The biaxial strain in the (11-20) plane is adjusted until the density of AlN (wurtzite) lies within 0.01 g/cm³ of 3.39 g/cm³. Each run uses LDA as implemented in ABINIT. Runs could be carried out at -2.4, -1.6, -0.8 and 0 % and at no other setting.

Starting at 0 %, the calculation returns 3.35 g/cm³. It is known that stretching a crystal usually lowers its density. With the current value too low, this fixes the side on which the next setting lies. The run at -1.6 % gave 3.43 g/cm³. The last two runs suggest, by a linear estimate, a setting of about -0.80 %. The closest available one is -0.8 %. It gives 3.39 g/cm³. This value is within the tolerance. The search ends after three runs.